It was to be determined which of 13 crystals of space group R-3m has a density of 4.6 g/cm³ within 0.4 g/cm³. Candidates were calculated one after the other using VASP 6.6.1 at the PBE level. For all candidates, the mean atomic mass was known beforehand. The values are given below.

```json
[
  {"candidate": "Mg2SeS4", "mean atomic mass (u)": 36.5},
  {"candidate": "OsI", "mean atomic mass (u)": 158.6},
  {"candidate": "ZrH5", "mean atomic mass (u)": 16.0},
  {"candidate": "Li3ZrN2", "mean atomic mass (u)": 23.3},
  {"candidate": "NaSe3", "mean atomic mass (u)": 65.0},
  {"candidate": "Mn2SbN3", "mean atomic mass (u)": 45.6},
  {"candidate": "ZrRe", "mean atomic mass (u)": 138.7},
  {"candidate": "BaRe", "mean atomic mass (u)": 161.8},
  {"candidate": "Sc3BP2", "mean atomic mass (u)": 34.6},
  {"candidate": "Cd2SO", "mean atomic mass (u)": 68.2},
  {"candidate": "Pr4Hg", "mean atomic mass (u)": 152.8},
  {"candidate": "Mg2B3", "mean atomic mass (u)": 16.2},
  {"candidate": "Ba2Ho3Te", "mean atomic mass (u)": 149.5}
]
```

Earlier results for crystals of space group R-3m show that those with a higher mean atomic mass mostly have a higher density. This is used to guide the choice of candidates. ZrRe was calculated first, yielding a density of 12.5 g/cm³. A result above the target was obtained, so ZrH5 was selected, having a lower mean atomic mass of 16.0 u. The calculation gave 3.4 g/cm³. A linear estimate from the last two results placed the target at a mean atomic mass of about 32.2 u. The nearest candidate left was Sc3BP2 (34.6 u), which gave 3.3 g/cm³. Contrary to the rule of thumb, the result for Sc3BP2 departed from the target. The mean atomic mass alone is thus insufficient as a guide, and the search was continued. A result below the target was obtained, so NaSe3 was selected, having a higher mean atomic mass of 65.0 u. The calculation gave 4.4 g/cm³. The target of 4.6 g/cm³ is thus met within the tolerance, and the search is concluded after four runs.